For K2Te (antifluorite), the share of Te replaced by Se was sought at which the density equalled 2.36 g/cm³ to within 0.01 g/cm³. The runs used PET-OMAD-S in UPET. Calculations could be carried out only at 0, 25, 50, 75 and 100 %.

Starting at 75 %, the calculated value was 2.44 g/cm³. Being too high, the first result alone did not indicate which way to move. A second run at 100 % gave 2.37 g/cm³. This met the tolerance, and no further runs were needed. In total, two runs were made.